The question here is which of 11 crystals of three elements has a minimum direct gap of 1.26 eV, within 0.09 eV. The minimum direct gap is calculated with WC in GPAW, one candidate at a time. All crystal structures were first relaxed with r2SCAN, and the calculations were then done on those structures.

The mean atomic mass of each candidate is already known and is listed below.

<table>
<tr><th>candidate</th><th>structure</th><th>mean atomic mass (u)</th></tr>
<tr><td>ZnGeO3</td><td>R-3</td><td>37</td></tr>
<tr><td>Mg2TeS</td><td>P3m1</td><td>52</td></tr>
<tr><td>ZnGeN2</td><td>Pna2_1</td><td>42</td></tr>
<tr><td>HfTiO4</td><td>Pc</td><td>48</td></tr>
<tr><td>GaInS3</td><td>R3c</td><td>56</td></tr>
<tr><td>SiCO4</td><td>P-3m1</td><td>17</td></tr>
<tr><td>CoAsS</td><td>P2_13</td><td>55</td></tr>
<tr><td>Al2GaN3</td><td>C222</td><td>28</td></tr>
<tr><td>Al2Se2S</td><td>Imm2</td><td>49</td></tr>
<tr><td>LiSi2N3</td><td>Cmc2_1</td><td>18</td></tr>
<tr><td>Rb2ZrCl6</td><td>Fm-3m</td><td>53</td></tr>
</table>

Earlier results for crystals of three elements show that those with a higher mean atomic mass mostly have a smaller minimum direct gap. This guides the choice of the next candidate.

We start with Rb2ZrCl6. Its minimum direct gap is 3.42 eV. The result lies above the target, so the search moves to a higher mean atomic mass. GaInS3, at 56 u, gives 0.38 eV. A linear estimate from the last two results points to a mean atomic mass of about 55 u. The closest candidate left is CoAsS, at 55 u. It gives 1.20 eV. That matches the target of 1.26 eV, so this crystal is the one sought.